This search goes through 8 crystals of space group P-6m2 to find one with a minimum direct gap of 2.86 eV, within 0.09 eV. Candidates are calculated one by one with LDA, using SIESTA.

Earlier calculations give the volume per atom of each candidate, as listed below.

```
candidate  volume per atom (Å³)
BaLiAs                   25.550
Mg3ZnO4                  10.835
Al2CuAgO4                10.178
GaInSeS                  24.219
WMo3Se8                  19.562
Na6BiSb                  28.128
Sc2CuAgO4                12.699
Mg5ZnO6                  10.916
```

The choice is guided by earlier results for crystals of space group P-6m2. In these, the crystals with a larger volume per atom mostly have a smaller minimum direct gap. Candidate 1 is GaInSeS, with a calculated minimum direct gap of 0.65 eV. To raise the result, we choose a smaller volume per atom. The candidate Mg3ZnO4 (10.835 Å³) gives 2.92 eV. This matches the target of 2.86 eV within the tolerance, so this crystal is the one we are looking for.